The question is which of 9 crystals that contain magnesium has a minimum direct gap of 5.64 eV, within 0.30 eV. The minimum direct gap is calculated with G0W0@PBE in VASP, one candidate at a time. The crystal structures were relaxed beforehand with PBEsol, not with the method used for these values.

The table below gives the known mean atomic mass of each candidate.

<table>
<tr><th>candidate</th><th>structure</th><th>mean atomic mass (u)</th></tr>
<tr><td>MgZnO2</td><td>Cm</td><td>30</td></tr>
<tr><td>MgSnN2</td><td>R-3m</td><td>43</td></tr>
<tr><td>BaMgS2</td><td>R-3m</td><td>56</td></tr>
<tr><td>MgF2</td><td>fluorite</td><td>21</td></tr>
<tr><td>SrMgS2</td><td>R-3m</td><td>44</td></tr>
<tr><td>Mg3TeSeS</td><td>P3m1</td><td>52</td></tr>
<tr><td>KNaMgF4</td><td>I4mm</td><td>23</td></tr>
<tr><td>MgI2</td><td>P6_3/mmc</td><td>93</td></tr>
<tr><td>Mg3TeC</td><td>Pm-3m</td><td>43</td></tr>
</table>

What helps in picking candidates is that, for crystals that contain magnesium, earlier results mostly pair a higher mean atomic mass with a smaller minimum direct gap. The first candidate is MgSnN2, and its minimum direct gap comes out at 3.07 eV. That is too low, so the next candidate should have a lower mean atomic mass: KNaMgF4, with 23 u. It gives 10.33 eV. A straight line through the last two results puts the target at a mean atomic mass of about 36 u. Of the remaining candidates, MgZnO2 comes nearest (30 u), and it gives 3.73 eV. So the search ends without a hit. Going by the results so far and the rule that guided the search, the crystal we want should have a mean atomic mass between 23 u and 30 u, but none of the candidates left untried falls in that window. The closest we got was MgZnO2's, at 3.73 eV, after three runs.